Using LDA in CP2K, the effective hole mass is calculated for candidates from a set of 11 crystals that contain aluminium, one after another, until one reaches 1.2 mₑ within 0.1 mₑ. Structural relaxation was done separately, with r2SCAN, before the properties were calculated.

The table below lists the minimum direct gap of each candidate, taken from earlier calculations.

```
candidate             minimum direct gap (eV)
LaAl2BiO6 (P4_2/mcm)                      2.8
Al3GaP4 (Cc)                              1.5
ScAl4Ga3N8 (Cm)                           3.1
AlGaTeS2 (Imm2)                           2.0
Ga3AlN4 (Cm)                              2.4
Sc3Al2N5 (C2/m)                           1.3
Al2Ga4As3P3 (P3m1)                        0.7
Al4Ga3InN8 (Cm)                           2.1
Al7As5P2 (R3m)                            2.0
AlIn2N3 (P3m1)                            0.4
Al6Sb5P (Pmm2)                            0.7
```

Earlier results for crystals that contain aluminium show that those with a larger minimum direct gap mostly have a larger effective hole mass. This guides the choice of candidates.

The calculation for Al2Ga4As3P3, the first candidate, gives 0.2 mₑ. The result lies below the target, so the search turns to LaAl2BiO6, whose minimum direct gap of 2.8 eV is larger. Its calculated value is 1.2 mₑ. This is close enough to the target of 1.2 mₑ, and the search among the crystals ends here.